The aim is a crystal among 11 crystals that contain nickel whose mean nearest-neighbour distance is 2.034 Å, within 0.020 Å. The mean nearest-neighbour distance is obtained with PBE in the unnamed code for one candidate after another.

The mean atomic mass is already known for each candidate:

| candidate | structure | mean atomic mass (u) |
|---|---|---|
| Al2In7Ni6 | R3 | 80.66 |
| FeNi3 | Cu3Au type | 57.98 |
| FeNiCl4 | Cmmm | 42.72 |
| FeNi6Pt | P4/mmm | 75.39 |
| Y2TiNiO6 | P2_1/c | 38.04 |
| Fe2CoNiB4 | Pm | 34.07 |
| MnCo2Ni2CuPt2 | P4/mmm | 92.99 |
| InCo4Ni2Sb | R-3m | 73.71 |
| TiNiO3 | R-3 | 30.91 |
| TiNi | P2_1/m | 53.28 |
| NiSb2O4 | P4_2/mbc | 52.32 |

For crystals that contain nickel, earlier results link the mean atomic mass to the mean nearest-neighbour distance: where the mean atomic mass is higher, the mean nearest-neighbour distance is mostly larger. The choice of candidates follows this.

A first calculation for Fe2CoNiB4 yields 1.960 Å. The target lies above this value, so Y2TiNiO6, at a higher mean atomic mass of 38.04 u, is calculated next: 2.035 Å. The search ends with this crystal, which meets the target of 2.034 Å after two runs.